The task is to find, among 15 crystals of space group R3m that contain phosphorus, one whose transverse speed of sound is 3.172 km/s within 0.060 km/s. The transverse speed of sound comes from GFN1-xTB calculations in tblite, run for one candidate at a time.

The table lists the mean nearest-neighbour distance for each candidate, as obtained in earlier calculations.

```
candidate,mean nearest-neighbour distance (Å)
Al3In4P7,2.4719
Al7As5P2,2.3967
Al8As4P3N,2.2747
In4As3P,2.6099
In7As5P2,2.6064
Al5As3P2,2.3907
Ga7As5P2,2.4704
AlInP2,2.4344
Al2GaIn2P5,2.4328
B5SbAs2P2,2.0177
Al3In2P5,2.4270
Ga5As2P3,2.4534
Ga2AsP,2.4523
Al3GaAs3P,2.4109
Al2GaIn4P7,2.4741
```

In earlier results for crystals of space group R3m that contain phosphorus, the mean nearest-neighbour distance and the transverse speed of sound mostly move in opposite directions. A larger mean nearest-neighbour distance therefore points to a lower transverse speed of sound, and that guides the choice.

Starting with AlInP2, the calculated transverse speed of sound is 2.879 km/s. The result is below the target, so I moved to a crystal with a smaller mean nearest-neighbour distance, namely Al5As3P2 at 2.3907 Å. It gives 3.133 km/s. That is within the tolerance, so this crystal is the one being looked for.